The biaxial strain in the (001) plane at which Al4AsP3 (P-4m2) reaches a target minimum direct gap

We look for the biaxial strain in the (001) plane that brings the minimum direct gap of Al4AsP3 (P-4m2) to 1.36 eV within 0.01 eV, using AM05 in Elk. A relaxation with PBE provides the crystal structures used here. The set of possible settings consists of 0, +0.75, +1.5 and +2.25 % and nothing in between.

We begin with 0 %. The result is 1.47 eV. We start at the end of the available settings, and the value comes out too high. The remaining settings all lie on one side, so we take +0.75 % next and find 1.44 eV. The linear estimate from the last two runs points to about +2.75 %. We run at +2.25 %, the closest available setting, and obtain 1.29 eV. Through the last two results, a straight line hits the target near +1.55 %. At +1.5 %, the nearest setting we can use, we get 1.36 eV. We accept this result, since it falls within the tolerance around the target 1.36 eV. The search ends after four runs.